### A crystal with the wanted effective electron mass among crystals of space group R3m

Which of these 9 crystals of space group R3m has an effective electron mass of 0.32 mₑ, within 0.02 mₑ? The effective electron mass is calculated with PBEsol in VASP, one candidate at a time.

The table below lists the band gap of each candidate, as found in earlier calculations.

| candidate | band gap (eV) |
|---|---|
| B4Sb2AsP | 0.42 |
| Mg2Zn2CdSe5 | 1.02 |
| Cs3RbLi2In2F12 | 5.40 |
| AlGa3P4 | 1.45 |
| AlGa2BN4 | 2.82 |
| AlGaIn3P5 | 0.78 |
| KAsCO | 2.77 |
| HfZnO2F2 | 3.62 |
| SrPH | 0.59 |

Earlier results for crystals of space group R3m show that those with a larger band gap mostly have a larger effective electron mass. This helps decide which candidate to try next.

The first candidate is KAsCO, with an effective electron mass of 0.67 mₑ. Since that is too high, we pick B4Sb2AsP, whose band gap is smaller at 0.42 eV. Its result is 0.32 mₑ. That matches the target of 0.32 mₑ, so the search ends here.